The task is to find, among 13 crystals of three elements, a crystal with a bulk modulus of 92.8 GPa to within 9.0 GPa. Each candidate is calculated in turn with PBEsol in the unnamed plane-wave code. The candidates and their volumes per atom, known from earlier calculations, are listed below.

\begin{tabular}{lr}
\hline
candidate & volume per atom (Å³) \\
\hline
Al4Sb3As (Amm2) & 27.5 \\
MgSb2O6 (C2/m) & 12.5 \\
Nb2CoSi2 (Immm) & 13.9 \\
RhIrMo6 (Pm-3) & 15.0 \\
Ce2ZrS6 (P-3m1) & 21.5 \\
CdBi2O6 (Pmn2\_1) & 14.2 \\
B4AsP3 (Cm) & 12.0 \\
In2Ni2Au (P3m1) & 16.6 \\
Zr2HfN3 (P-3m1) & 11.7 \\
Ba2SrS3 (Immm) & 30.0 \\
Fe5Ni4Pt (P4/mmm) & 11.4 \\
TaNbAg2 (P4/mmm) & 16.9 \\
YNbO4 (C2/c) & 12.1 \\
\hline
\end{tabular}

For crystals of three elements, earlier results indicate that the bulk modulus is mostly lower where the volume per atom is larger, and the search made use of this.

1. We begin with MgSb2O6, which gives 102.5 GPa.
2. To bring the result down, we choose a crystal with a larger volume per atom, Nb2CoSi2 at 13.9 Å³, which gives 221.9 GPa.
3. The result for Nb2CoSi2 runs against the rule of thumb and away from the target, indicating that the volume per atom does not fully determine it. The search proceeds. Since the result lies above the target, we turn to a crystal with a larger volume per atom, namely Ce2ZrS6 (21.5 Å³), which yields 90.2 GPa.

Its value matches the target of 92.8 GPa within the tolerance, so this crystal is the one the search was looking for.